### Finding a crystal with the wanted minimum direct gap among crystals that contain titanium

Using PBEsol in Quantum ESPRESSO, we go through 10 crystals that contain titanium one at a time, looking for a minimum direct gap of 3.02 eV within 0.07 eV.

From earlier calculations we already know the mean nearest-neighbour distance of each candidate:

| candidate | mean nearest-neighbour distance (Å) |
|---|---|
| TiCdN2 (I-42d) | 2.00 |
| KLaTi2O6 (Fm-3m) | 2.10 |
| Sc2Ti2O7 (C2/m) | 1.87 |
| TiO2 (P6_422) | 1.81 |
| CaTiO3 (Amm2) | 1.96 |
| Ca3Ti2SnO9 (Cmmm) | 2.05 |
| HfTiO4 (P4/nbm) | 1.91 |
| Ba3ZrTi2O9 (P-3m1) | 2.16 |
| SrTi2SnO6 (Fm-3m) | 2.11 |
| Ba2CaTi3O9 (Cmm2) | 2.04 |

Among crystals that contain titanium, a larger mean nearest-neighbour distance mostly goes with a smaller minimum direct gap, according to earlier results. That helps us pick the next candidate.

Starting with SrTi2SnO6, we get 1.54 eV. Below the target, so we choose HfTiO4, whose mean nearest-neighbour distance of 1.91 Å is smaller, and obtain 3.06 eV. This crystal meets the target, and we stop after two runs.